### Reaching a target strain normal to the plane in SnPbO2 (R3m) by varying the biaxial strain in the (0001) plane

Which biaxial strain in the (0001) plane gives SnPbO2 (R3m) a strain normal to the plane of -1.7 %, within 0.3 %? We find out by calculation with PET-MAD-S 1.6 in UPET. Only the settings -3, -1.5, +1.5 and +3 % are open to us.

The starting point is -1.5 %. There the value is 1.1 %. So far the value is too high. We know that a crystal that is stretched in a plane usually gets thinner across it. The search therefore moves to +3 %. The result is -2.6 %. Fitting a straight line to the last two runs gives about +1.9 %. So the next run is at +1.5 %. It gives -0.9 %. The target of -1.7 % is bracketed by +1.5 % and +3 %. There is no setting between these two. Neither result is within the tolerance. We report +1.5 % as closest, with -0.9 %. A straight line between the two results hits the target at roughly +2.2 %.